**Target lattice parameter a for B2SeC (single layer): scan of share of Se replaced by S**

Calculations with SevenNet-l3i5 in SevenNet 0.13.0 determine the share of Se replaced by S that brings the lattice parameter a of B2SeC (single layer) to 2.9044 Å within 0.0020 Å. The available settings are limited to 0, 33.3, 66.7 and 100 %.

At 0 %: 2.9097 Å.

With the value from the extreme setting too high, the search moves inward to 33.3 %, which gives 2.9040 Å. That matches 2.9044 Å within tolerance, and the search stops here, after two runs.